## Determination of the pressure that yields a prescribed volume per atom in ZrHfSnS6 (P3m1)

For ZrHfSnS6 (P3m1), the pressure giving a volume per atom of 19.8 Å³ within 0.1 Å³ is searched for, using PBE as implemented in VASP. The settings considered here are restricted to 0, 2, 4, 6 and 8 GPa.

The search is begun at 0 GPa, where 21.8 Å³ is found. It is known that pressure lowers the volume per atom. With the current value too high, the calculation was therefore repeated at 2 GPa, which yielded 21.2 Å³. A straight line through the last two runs reaches the target at about 6.7 GPa. The nearest available setting, 6 GPa, gives 20.2 Å³. A linear estimate from the last two runs places the target near 7.6 GPa. The closest setting available is 8 GPa, and it yields 19.8 Å³. The result is therefore sufficiently close to the target of 19.8 Å³, and no further runs were needed.

The following table gathers every run reported here, in order of execution.

| pressure (GPa) | volume per atom (Å³) |
|---|---|
| 0 | 21.8 |
| 2 | 21.2 |
| 6 | 20.2 |
| 8 | 19.8 |